We require a crystal, from 9 crystals that contain cobalt, whose mean nearest-neighbour distance is 2.4790 Å (tolerance 0.0200 Å). Each candidate is calculated in turn with VASP 6.6.1 at the PBEsol level.

Known values of mean atomic mass for the candidates are as follows.

```
candidate   structure  mean atomic mass (u)
NbCoO4           Cmmm                 35.97
Lu2CoRhC2        Pmmm                 89.30
Co3Pd2           R-3m                 77.93
NbAlCo           Amm2                 59.61
Co2SbAsS2        P2_1                 63.11
SrCaCo4As4       C2/m                 66.31
FeCo2Ni3         C2/m                 58.30
CoAg3            Cmmm                 95.64
AlCo2Si2        P-3m1                 40.20
```

In crystals that contain cobalt, earlier calculations show the mean nearest-neighbour distance tending to be larger when the mean atomic mass is higher. Candidates are chosen with this in mind.

The first calculation, for CoAg3, yields 2.6443 Å. Since the value is too high, the search moves to a lower mean atomic mass and takes Co3Pd2 (77.93 u), which yields 2.5181 Å. The straight line through the two latest results meets the target at a mean atomic mass of about 72.44 u. Among the remaining crystals SrCaCo4As4, with 66.31 u, is closest, and its result is 2.4643 Å. This is the crystal sought, and the search ends after three runs.